The aim here is to find the pressure that gives Ti3Bi4O12 (I4/mmm) a lattice parameter a of 3.784 Å, within 0.002 Å. I ran the calculations with r2SCAN in VASP. The available settings are 0, 2.5, 5 and 7.5 GPa. No runs are possible between or beyond these values.

At 0 GPa, the first run gave 3.817 Å.
At this point the result was too high. It is known that pressure usually shortens the lattice parameters, and that told me which side to search on. The next setting was 2.5 GPa, with a result of 3.804 Å.
A linear estimate from the last two runs points to about 6.3 GPa. I used 7.5 GPa, the closest available setting, and it gave 3.780 Å.
The runs at 2.5 GPa and 7.5 GPa bracket the target. I tried 5 GPa, in between, and got 3.791 Å.
No setting met the tolerance. The target of 3.784 Å lies between the results for 5 GPa and 7.5 GPa, which are neighbouring settings, but neither result is close enough. The closer of the two is 7.5 GPa, at 3.780 Å. A straight line between the two results reaches the target at about 6.6 GPa.